Which of 12 crystals that contain oxygen has an effective electron mass of 0.56 mₑ, within 0.05 mₑ? The effective electron mass is determined for one candidate at a time with the unnamed plane-wave code using PBEsol.

For each of the candidates, the band gap has already been calculated in earlier work, and these values are collected in the table below.

```
candidate,structure,band gap (eV)
BaScBO3F2,P-62c,5.11
In4Te5O,Cm,0.51
La2Ti2O7,Fd-3m,2.90
BaSrZrTiO6,P4_2/mmc,2.41
SnSiO4,P-3m1,1.86
SrCaTiPbO6,I-4,1.81
BaSrZn2O4,Amm2,2.19
AlHO2,Pa-3,5.42
TaSbO5,Cmmm,0.41
Mg5CdO6,Cm,2.08
NaAlO2,R-3m,4.92
La2YScO6,P2_1/c,4.15
```

Since earlier results for crystals that contain oxygen show that those with a larger band gap mostly have a larger effective electron mass, the band gap of each candidate offered a guide to where its effective electron mass would lie. TaSbO5 is taken as the first candidate and yields 0.34 mₑ. Too low a result leads next to In4Te5O, whose band gap of 0.51 eV is larger, and the calculation gives 0.13 mₑ. Against expectation, In4Te5O takes the search further from the target, showing that the band gap does not account for everything. Since the target is undershot, the next candidate is SnSiO4, whose band gap is larger at 1.86 eV, and it returns 0.45 mₑ. On a linear estimate from the two latest results, the target corresponds to a band gap of roughly 2.32 eV, so BaSrZrTiO6 (2.41 eV), the closest of those left, is calculated next and yields 0.58 mₑ. This crystal is therefore the one that was sought, and the search ended there.